Finding the right surface energy among films that contain niobium

We looked among 13 films that contain niobium for one whose surface energy came to 0.95 J/m², within 0.08 J/m², calculating one candidate after another with SevenNet-0 in SevenNet. Earlier calculations had already given the mean nearest-neighbour distance of each candidate, as listed below.

\begin{tabular}{lrrr}
\hline
candidate & crystal structure & film & mean nearest-neighbour distance (Å) \\
\hline
NbW(010) & Cmmm & 11.4 Å & 2.729 \\
TiNbO4(010) & Cmmm & 10.2 Å & 1.950 \\
NbVS4(100) & Cmmm & 8.2 Å & 2.318 \\
Ba2LaNbO6(010) & C2/m & 6.1 Å & 2.152 \\
Ta2NbAl9(100) & C2/m & 12.7 Å & 2.706 \\
Nb2Mo3(100) & C2/m & 6.5 Å & 2.467 \\
HfNb2O6(001) & P4\_2/mnm & 13.4 Å & 2.015 \\
TaNbC2(10-10) & P-3m1 & 13.5 Å & 2.230 \\
TaNbAl6(010) & C2/m & 5.7 Å & 2.708 \\
TaNb2Ru9(0001) & P-3m1 & 13.3 Å & 2.642 \\
Nb5CN4(110) & I4/m & 9.9 Å & 2.122 \\
NbAlO4(010) & Pbcn & 11.3 Å & 1.850 \\
Nb2CN(100) & Imm2 & 7.5 Å & 2.152 \\
\hline
\end{tabular}

Earlier results for films that contain niobium showed that those with a larger mean nearest-neighbour distance mostly had a higher surface energy, and this guided the choice.

The first candidate was TaNbAl6(010), with a surface energy of 1.51 J/m². Since the value was above the target, Nb2Mo3(100) was tried next, with a smaller mean nearest-neighbour distance of 2.467 Å. The result was 2.90 J/m². With Nb2Mo3(100), the result drifted away from the target, showing that the mean nearest-neighbour distance was not the whole story. The search carried on. Since the value was above the target, TiNbO4(010) was tried next, with a smaller mean nearest-neighbour distance of 1.950 Å. The result was 0.61 J/m². Fitting a straight line to the two latest results gave a mean nearest-neighbour distance of about 2.027 Å. The nearest remaining candidate, HfNb2O6(001) with 2.015 Å, yielded 1.03 J/m². The match was close enough to 0.95 J/m², and the search among the crystals ended with this one.